This page follows a search among 10 crystals that contain oxygen for a band gap of 2.108 eV, within 0.200 eV. Each candidate gets its own PBEsol calculation in Quantum ESPRESSO. We start from the formation energy of each candidate, which earlier calculations provide. These values appear in the table below.

| candidate | structure | formation energy (eV/atom) |
|---|---|---|
| Mg4ZnCdO6 | P-3m1 | -2.23 |
| BaSrPb2O6 | P4mm | -1.73 |
| Ga2Ge2O7 | C2/c | -1.79 |
| TaVO4 | I-4m2 | -2.63 |
| Zr2Hf2Si3GeO16 | P-4m2 | -3.10 |
| BaMoAs2O8 | C2/m | -1.73 |
| ZrHfO4 | P2/c | -3.56 |
| NaInSi2O6 | C2/c | -2.47 |
| SrZr2PbO6 | I-42m | -2.95 |
| CrPO5 | P4/n | -2.01 |

Earlier results for crystals that contain oxygen suggest a rule of thumb. If the formation energy is higher, the band gap is mostly smaller, and this steers the search.

1. The first candidate is ZrHfO4, and its band gap comes out as 4.131 eV.
2. We need a lower result, so we take SrZr2PbO6, with a higher formation energy of -2.95 eV/atom. The calculation gives 3.351 eV.
3. A straight line through the last two results puts the target at a formation energy of about -1.98 eV/atom. Of the crystals left, CrPO5 comes nearest, with -2.01 eV/atom. It gives 1.084 eV.
4. From the last two points, a straight line gave about -2.43 eV/atom for the formation energy at the target. NaInSi2O6, with -2.47 eV/atom, was nearest among those left and gave 3.641 eV.
5. Fitting a straight line to the last two results gives about -2.19 eV/atom for the formation energy. The closest candidate left is Mg4ZnCdO6 (-2.23 eV/atom), which yields 2.211 eV.

This is the crystal we look for, and no further candidates are needed.